CaF2 (fluorite): reaching a target Grüneisen parameter by varying the pressure

The aim is a Grüneisen parameter of 1.65 for CaF2 (fluorite), within 0.02, by changing the pressure. Each setting was calculated with PBEsol, using Quantum ESPRESSO 7.5. Keep in mind that we can only run the calculations at 0, 4, 8 and 16 GPa, so the answer has to be one of those settings.

I started at 0 GPa, which gives 1.81. Starting at an extreme setting has a useful consequence here: the value was too high, so every remaining candidate lies on the same side. The next run used 8 GPa and returned 1.56. A straight line through the last two runs reaches the target at about 5.1 GPa. The nearest setting available is 4 GPa, which gives 1.66. That is close enough to 1.65, so no further runs were needed.